## Target film height of Zr2VWSe8 (single layer): search over biaxial strain in its plane

For Zr2VWSe8 (single layer), the biaxial strain in its plane is to be found at which the film height equals 3.248 Å to within 0.006 Å. The question is answered by calculations with PBEsol, using the unnamed code. No settings other than 0, +1.2, +2.4 and +3.6 % were considered in the calculations.

The first run, at 0 %, gives 3.325 Å. A value that was too high was obtained in the first run, which used one of the two extreme settings. The remaining candidates all lay on one side, and +1.2 % was taken next. The result was 3.285 Å. A straight line through the last two runs reaches the target at about +2.3 %. The nearest available setting is +2.4 %, which gives 3.245 Å. The target 3.248 Å is thereby reached within the tolerance, and no further runs were made.